So here's the problem: for MgCd2S3 (P6_3mc), what pressure gives a lattice parameter a of 4.0040 Å, to within 0.0060 Å? We'll work it out with r2SCAN calculations in GPAW. The set of possible runs is limited to 0, 1.5, 3, 4.5 and 6 GPa.

We start at 4.5 GPa and get 4.0249 Å. The current value is too high. It is known that pressure usually shortens the lattice parameters. Following that, the next setting is 6 GPa, with a result of 3.9999 Å. That meets the target of 4.0040 Å within the tolerance. The search took two runs in total.